For 12 crystals with the fluorite structure, the question is which one reaches a static permittivity of 35.44 within 1.00. One candidate after another is calculated with r2SCAN, using the unnamed code.

For each candidate, the band gap is known from earlier calculations and is given here.

| candidate | band gap (eV) |
|---|---|
| BaF2 | 7.41 |
| CeO2 | 2.20 |
| SrF2 | 7.60 |
| MgF2 | 7.34 |
| HfO2 | 4.30 |
| CdF2 | 3.79 |
| CaF2 | 8.03 |
| PbF2 | 4.93 |
| ZrO2 | 3.89 |
| ThO2 | 4.91 |
| SrCl2 | 5.94 |
| HgF2 | 1.50 |

For crystals with the fluorite structure, earlier results indicate that the static permittivity is mostly lower where the band gap is larger. This trend guides the choice.

As a starting point, PbF2 is calculated, giving a static permittivity of 31.08. This is too low, so a crystal with a smaller band gap comes next: HfO2, whose band gap is 4.30 eV. It gives 34.81. In total two runs were needed to find the crystal that was looked for.